This page tracks a search for the share of Ca replaced by Sn that brings the formation energy of Ca2Ta2O7 (Fd-3m) to −2.741 eV/atom within 0.040 eV/atom, with each run done in VASP at the PBEsol level. Because runs can only be done at 0, 25, 50, 75 and 100 %, the question has to be settled at one of these settings.

At 100 %, the first calculation yields −2.301 eV/atom.

The first run used the setting at the very end of the range, and its result came out too high. That leaves only the settings on one side of it, so the next run used 50 %, which gave −2.721 eV/atom.

With that, the result sits within the tolerance of the target, and the search closes after two runs.